Calculations with PBE+D3(BJ) in VASP are used to find the strain along [010] under uniaxial stress at which the volume per atom of ZrPtS4 (P2/m) comes to 19.55 Å³, allowing a deviation of 0.02 Å³. Calculations can be performed only at the following settings: -1.5, 0, +1.5 and +3 %.

The first run, at 0 %, gives 19.68 Å³. At this stage the result is too high. It is known that stretching a crystal usually gives it more volume, and the search therefore moves to -1.5 %, where the value is 19.56 Å³. This value lies within the tolerance, so no further runs are needed.